Our goal is an in-plane stress of -4.05 GPa for Mg3Zn2Cd3O8 (Pmm2), within 0.80 GPa, and the setting we can change is the biaxial strain in the (001) plane. We find it by running r2SCAN calculations in VASP. It helps to know from the start that runs are possible only at -3, -1.5, +1.5 and +3 % and at no setting in between.

The search starts at +3 %, where the result is 7.75 GPa. Let us use what we know from physics. The current value is too high, and more stretching needs more tensile stress. That points us toward +1.5 %, and the calculation gives 4.04 GPa. The last two runs define a straight line, and that line reaches the target near -1.8 %. The closest setting on offer is -1.5 %. It gives -4.37 GPa. This is close enough to the target of -4.05 GPa, so the search ends after three runs.